Target: a band gap of 5.389 eV, within 0.080 eV, among 10 crystals that contain zinc. Each candidate is calculated in turn with PBEsol in Quantum ESPRESSO.

The candidates and their formation energy, taken from earlier calculations:

| candidate | structure | formation energy (eV/atom) |
|---|---|---|
| ZnCd4Se2S3 | Imm2 | -0.6188 |
| Sc2ZnPb | P4/mmm | -0.3723 |
| ZnGaTlO4 | R3m | -1.3656 |
| Zn6CuO7 | R3m | -1.3043 |
| Zn3CdHg4Te8 | Cm | -0.2282 |
| Hf3Zn | Pmm2 | 0.0195 |
| Mg3ZnF8 | Immm | -3.2321 |
| ZnAlPS | R3m | -0.7091 |
| ScZnGaC2 | P-4m2 | 0.5510 |
| Zn4Si2GeSnN8 | P1 | -0.5340 |

Among crystals that contain zinc, a higher formation energy has mostly gone with a smaller band gap in earlier results. The choice is guided by this.

First candidate: ScZnGaC2. Result: 0.000 eV. Too low. Next comes Mg3ZnF8, whose formation energy is lower (-3.2321 eV/atom). Result: 5.422 eV. This crystal matches the target, so the search is stopped. Total: two runs.